**Mg2ScSe3F (P-6m2): adjusting the biaxial strain in the (0001) plane to match a given volume per atom**

Here is a search problem. For Mg2ScSe3F (P-6m2), at which biaxial strain in the (0001) plane does the volume per atom come to 17.85 Å³ within 0.08 Å³? The runs use PBEsol in VASP. Keep in mind that results can be obtained for -3, -1.5, 0, +1.5 and +3 % only, so those are the settings we can check.

The first run, at 0 %, gives 18.09 Å³. With the result too high, we use a piece of physics: stretching a crystal usually gives it more volume. That puts the next setting at −1.5 %, and the calculation gives 17.71 Å³. No setting meets the target. The neighbouring settings −1.5 % and 0 % give results on either side of 17.85 Å³, yet both miss the tolerance. Of the two, −1.5 % comes closest with 17.71 Å³. Drawing a straight line between them, we would expect the target at about −0.9 %.